# Search over biaxial strain in the (0001) plane for a target band gap of BN (P-6m2)

For BN (P-6m2), the biaxial strain in the (0001) plane is sought at which the band gap equals 5.82 eV to within 0.01 eV. The runs were made in GPAW with HSE06@PBE. Before the values were calculated, the structures were relaxed with rev-vdW-DF2. For this question, results can be obtained at -2.4, -1.6, -0.8 and 0 % only.

A first run was made at 0 %, giving 5.68 eV. As the value from the first run, made at the edge of the available settings, was too low, only settings on one side are left to be considered. The run with −0.8 % gives 5.72 eV. A linear estimate from the last two runs places the target near −2.80 %. The closest available setting is −2.4 %, where 5.82 eV was obtained. The value is accepted, since it falls within the tolerance of the target. The search ends after three runs.